# Screening crystals of space group Cm for a desired band gap

This section searches 11 crystals of space group Cm for one whose band gap equals 1.75 eV, allowing a deviation of 0.07 eV. Each candidate is calculated separately in VASP with r2SCAN+D3(BJ). Prior to these calculations, the crystal structures were relaxed with PBE.

Values of the mean atomic mass, available beforehand for every candidate, are collected in the table below.

\begin{tabular}{lr}
\hline
candidate & mean atomic mass (u) \\
\hline
BaMgBi2Sb2 & 137.2 \\
BiSb3Te5Se & 129.1 \\
BaSrBi2Sb2 & 147.7 \\
Al2Ga3InN6 & 38.5 \\
Al2Ga3SbN6 & 39.1 \\
Al3AsP2 & 36.3 \\
BaCaBi2Sb2 & 139.8 \\
In3SbTe5Se & 118.3 \\
AlGaIn2N4 & 47.8 \\
K8Sb5P & 68.0 \\
Bi2Sb2Te3Se3 & 128.1 \\
\hline
\end{tabular}

In selecting candidates, use is made of the observation, based on earlier results for crystals of space group Cm, that a higher mean atomic mass is mostly associated with a smaller band gap. Starting with K8Sb5P, the calculated band gap is 0.00 eV. The result is below the target, which points to a crystal with a lower mean atomic mass. For Al3AsP2, with a mean atomic mass of 36.3 u, the value obtained is 1.77 eV. The deviation from the target lies within the tolerance. This crystal is accordingly the one sought, found after two runs.